## Screening crystals of space group Cm for a target mean nearest-neighbour distance

I ask which of 15 crystals of space group Cm has a mean nearest-neighbour distance of 1.886 Å, within 0.030 Å, and calculate the mean nearest-neighbour distance for one candidate at a time with PET-OMAD-S+D3(BJ) in UPET 0.3.1. The mean atomic mass of each candidate is already known and is listed below.

```
candidate	mean atomic mass (u)
YSc3InN5	40.9
YSc2Al2N5	30.3
Na4VInO6	29.5
ScAl2N3	23.5
Ga3InO6	42.0
ScGa2In3As6	81.5
Cs4LiV2AgO8	54.8
Al5GaAs2P4	39.9
Cd6SeS5	76.1
Ge3C5	34.7
Al3In2BN6	33.8
Ga4In2As3P3	68.9
Sc2AlInN4	36.0
MgCd4O5	55.4
Al4Ga2AsP5	39.8
```

For crystals of space group Cm, earlier results show that a larger mean nearest-neighbour distance mostly comes with a higher mean atomic mass. This guides my choice among the candidates. Beginning with Ge3C5, I get 1.763 Å. The result stays under the target, so the next candidate should have a higher mean atomic mass. For Ga3InO6, with 42.0 u, I get 1.882 Å. With this result the crystal matches the target, and I stop.